**Na2Se (antifluorite): the density as a function of the pressure**

At which pressure does the density of Na2Se (antifluorite) reach 2.673 g/cm³, within 0.008 g/cm³? Calculations with MACE-MPA-0 in MACE 0.3.16 are used to find out. Only the settings 0, 0.5, 1 and 2 GPa can be computed.

Starting at 2 GPa, the calculation returns 2.759 g/cm³.

So far the result is too high. It is known that pressure raises the density. The search therefore moves to 0.5 GPa, which gives 2.632 g/cm³.

A straight line through the last two runs reaches the target at about 0.98 GPa. The nearest available setting is 1 GPa, which gives 2.675 g/cm³.

The search ends here, after three runs. The result is within the tolerance.